For MgSO4 (Cmcm), the strain along [010] under uniaxial stress giving a volume per atom of 10.751 Å³ within 0.008 Å³ is sought through r2SCAN calculations in VASP. We considered exclusively the values -2.25, -1.5, -0.75 and 0 %.

At 0 %, the initial calculation yields 10.903 Å³. At this stage the result is too high. It is known that stretching a crystal usually gives it more volume. The search therefore moves to -1.5 %, which yields 10.802 Å³. A straight line through the last two runs reaches the target near -2.26 %. The nearest available setting, -2.25 %, gives 10.753 Å³. Since this matches the target of 10.751 Å³ within the tolerance, no further runs are needed.